### Search over share of Pb replaced by P for a chosen formation energy of KPb2 (cubic Laves)

For KPb2 (cubic Laves), the share of Pb replaced by P is varied until the formation energy reaches -0.03 eV/atom within 0.01 eV/atom. All runs use r2SCAN in GPAW 26.7.0. Only the settings 0, 25, 50 and 75 % are supported for runs.

Starting at 0 %, the run returns -0.25 eV/atom. With the first run at an end of the range and its value too low, only one direction is left to explore. The workflow continues with 25 %: -0.21 eV/atom.

The last step went the right way but not far enough. The next run goes further, to 50 %, and gives -0.14 eV/atom. Drawing a straight line through the last two results puts the target near 89 %. The next run uses 75 % and gives -0.02 eV/atom. That lies within the tolerance, which ends the search.